**Matching a wanted maximum zone-centre phonon frequency without LO shift within crystals of the CsCl type**

We search 13 crystals of the CsCl type for a maximum zone-centre phonon frequency without LO shift of 136 cm⁻¹, within 6 cm⁻¹, calculating one candidate after another with PBE in GPAW 26.7.0. Earlier calculations give the volume per atom of each candidate. The table below lists them.

<table>
<tr><th>candidate</th><th>volume per atom (Å³)</th></tr>
<tr><td>CoPt</td><td>13.726</td></tr>
<tr><td>ZrRu</td><td>17.411</td></tr>
<tr><td>AlFe</td><td>11.978</td></tr>
<tr><td>CaY</td><td>35.819</td></tr>
<tr><td>NiSi</td><td>11.463</td></tr>
<tr><td>BaCd</td><td>38.833</td></tr>
<tr><td>MnCd</td><td>17.720</td></tr>
<tr><td>ZnAg</td><td>16.036</td></tr>
<tr><td>BaZn</td><td>34.675</td></tr>
<tr><td>KBr</td><td>32.853</td></tr>
<tr><td>TiZn</td><td>15.516</td></tr>
<tr><td>TiRu</td><td>14.617</td></tr>
<tr><td>HfRu</td><td>17.122</td></tr>
</table>

In earlier results for crystals of the CsCl type, the maximum zone-centre phonon frequency without LO shift was mostly lower where the volume per atom was larger. This tells us which candidate to try next.

The first calculation, for TiRu, gives a maximum zone-centre phonon frequency without LO shift of 219 cm⁻¹. Since that is too high, we choose KBr, with a larger volume per atom of 32.853 Å³, and obtain 76 cm⁻¹. The result falls short, so we pick MnCd, whose volume per atom is smaller at 17.720 Å³. We get 174 cm⁻¹. Look at the interval first. The rule and the results put the wanted volume per atom between 17.720 Å³ and 32.853 Å³. Then look at what is still untried: none of it lands in that interval. That leaves MnCd as the closest result, at 174 cm⁻¹, after three runs.